The lattice parameter b of ScS (rock salt) depends on the share of Sc replaced by Mn. Target: 3.5308 Å, tolerance 0.0200 Å. Each run is a PBEsol calculation in VASP. The calculations cover 0, 33.3, 66.7 and 100 %. No other settings are available.

Start at 0 %. Result: 3.6469 Å.

Run one was made at an extreme setting and came out too high. That leaves settings on one side only. 66.7 % is next, with a result of 3.5727 Å.

Right direction, too small a step. We go on to 100 %. Result: 3.4965 Å.

The target 3.5308 Å sits between the results for 66.7 % and 100 %. These settings are neighbours, and no setting lies between them. Neither result is within the tolerance. Best result: 3.4965 Å, from 100 %. Estimated crossing point on a straight line: about 85 %.